Which pressure gives SiS2 (P2_1/c) a volume per atom of 21.255 Å³? A result within 0.300 Å³ counts as a hit. Runs are made with HSE06+D3 in VASP. Only a fixed set of settings is available. These are 0, 2, 4 and 8 GPa.

At 0 GPa, the first run gives 23.879 Å³. Our value is too high. It is known that pressure lowers the volume per atom. This points to 4 GPa as the next setting. With 4 GPa, the value is 20.052 Å³. A straight line through the last two runs reaches the target at about 2.7 GPa. The nearest available setting is 2 GPa. It gives 21.409 Å³. This result matches 21.255 Å³ within the tolerance. So the search is complete.